Finding the strain along [010] under uniaxial stress that sets the transverse strain of TaNbO5 (Pmc2_1)

The aim is to find the strain along [010] under uniaxial stress at which TaNbO5 (Pmc2_1) has a transverse strain of −0.305 % within 0.060 %, using PET-OMAD-S+D3(BJ) calculations in UPET. Runs are available only at -1, -0.5, +0.5 and +1 %.

A first calculation at −1 % yields 0.966 %. Because a crystal that is stretched in one direction usually shrinks across it, a value that is too high calls for a move toward +0.5 %. That run gives −0.070 %.

The last two results, joined by a straight line, point to about +0.84 %. We run the nearest available setting, +1 %, and obtain −0.300 %. The value falls inside the tolerance, and the search ends here.